Search over thickness of a film with (010) faces for a target ionisation energy of AlGaInAs3 (Imm2)

Calculations with PBE0@PBE, performed in GPAW 26.7.0, were used to establish at which thickness of a film with (010) faces the ionisation energy of AlGaInAs3 (Imm2) came to 5.748 eV within a tolerance of 0.006 eV. Before these calculations, the structures were relaxed with r2SCAN. Only the settings 4.1, 6.2, 8.2 and 10.3 Å were accessible to the calculations.

The initial setting was 4.1 Å, for which 5.987 eV was obtained. Because the opening run sat at an extreme of the range and its result exceeded the target, the search continued from the one side left open. Setting 6.2 Å was tried next and yielded 5.760 eV. The change was in the right direction but insufficient, so the setting was moved on to 8.2 Å, which gave 5.745 eV. This value satisfied the tolerance set for the target, and the search finished after three runs in total.